The task is to find the biaxial strain in the (001) plane at which TaW2Mo (P2/m) has a density of 16.01 g/cm³, to within 0.02 g/cm³. The calculations use EAM in LAMMPS. Only the following settings are available for runs: 0, +0.75, +1.5 and +2.25 %.

We begin at 0 % and obtain 16.44 g/cm³. Our current result is too high. We know that stretching a crystal usually lowers its density, and this tells us to move to +1.5 %. There the value is 16.15 g/cm³. Drawing a straight line through the last two results, we expect the target near +2.22 %. We run at +2.25 %, the closest setting available, and obtain 16.01 g/cm³. This result is close enough to the target of 16.01 g/cm³, and we stop here after three runs.